# Finding the strain along [001] under uniaxial stress that sets the mean nearest-neighbour distance of Na4SnO4 (P-1)

Worked exercise: using PBEsol in the unnamed code, determine the strain along [001] under uniaxial stress for which the mean nearest-neighbour distance of Na4SnO4 (P-1) equals 2.119 Å to within 0.001 Å. It should be borne in mind that the computations are limited to -4.5, -3, -1.5 and 0 %.

We begin at 0 % and obtain 2.129 Å.

Our value is too high at this stage. Since stretching a crystal usually moves its atoms apart, the next setting to try is -1.5 %, and it gives 2.127 Å.

The direction was correct but the distance too small, so -3 % comes next, giving 2.124 Å.

From a linear estimate, about -5.5 % should hit the target. The closest available setting is -4.5 %, and its result is 2.119 Å.

The value is now close enough to 2.119 Å, and no further runs are needed.